We calculate the minimum direct gap of Sn2SeS3 (Cm) with LDA in VASP at several values of the pressure until it equals 0.710 eV within 0.006 eV. The geometries come from an earlier relaxation with r2SCAN+D3(BJ). The search is restricted to the settings 0, 1.5, 3 and 6 GPa.

A first run at 0 GPa yields 0.757 eV. With the extreme setting the value is too high, which leaves settings on one side only. 3 GPa comes next and gives 0.681 eV. A straight line through the last two runs reaches the target near 1.9 GPa. The nearest available setting, 1.5 GPa, gives 0.713 eV. This matches 0.710 eV within the tolerance. The search ends after three runs.